### Maximum zone-centre phonon frequency without LO shift of HfMoO5 (C2/m) as a function of strain along [100] under uniaxial stress

The aim is to find the strain along [100] under uniaxial stress at which the maximum zone-centre phonon frequency without LO shift of HfMoO5 (C2/m) reaches 916.54 cm⁻¹, within 0.50 cm⁻¹. Calculations with PET-OMat-S in UPET 0.3.1 are used to answer this. Calculations are available only at -2.4, -1.6, -0.8 and 0 %, so the question can be answered only for these settings.

A first calculation is made at 0 % and gives 907.58 cm⁻¹.
Because the opening run at the extreme end of the range already produced a value below the target, the search could move in one direction only. At -0.8 % the result was 910.40 cm⁻¹.
From a straight line through the latest two points, the target is expected at about -2.54 %. The next run therefore uses -2.4 %, the closest available setting, and yields 916.76 cm⁻¹.
With this value inside the tolerance, no further runs are needed.